Task: find the biaxial strain in the (0001) plane at which the volume per atom of ZnSe (wurtzite) reaches 23.0 Å³, within 0.1 Å³. Each run calculates the volume per atom with PBEsol in GPAW 26.7.0. Runs are possible only at 0, +1, +2 and +3 %.

The search starts at 0 % with a result of 22.3 Å³.

The current value is too low. Since stretching a crystal usually gives it more volume, the next run uses +2 %, which gives 23.0 Å³. The result lies within the tolerance of the target, and the search stops after two runs.